The volume per atom of Ti2VSnSe8 (P-3m1) is to be brought to 20.60 Å³ (tolerance 0.05 Å³) by varying the biaxial strain in the (0001) plane. Each run uses PBE+D3(BJ) in VASP. Available settings for the runs: -3.6, -2.4, -1.2 and 0 %. No other values can be run.

At 0 % the first run gives 21.51 Å³. The value is too high. Stretching a crystal usually gives it more volume, so the search moves to -2.4 %, which gives 20.83 Å³. From a linear estimate through the last two points, the target lies at about -3.2 %. The nearest setting available is -3.6 %, which gives 20.60 Å³. That meets the target: at -3.6 %, 20.60 Å³, after three runs.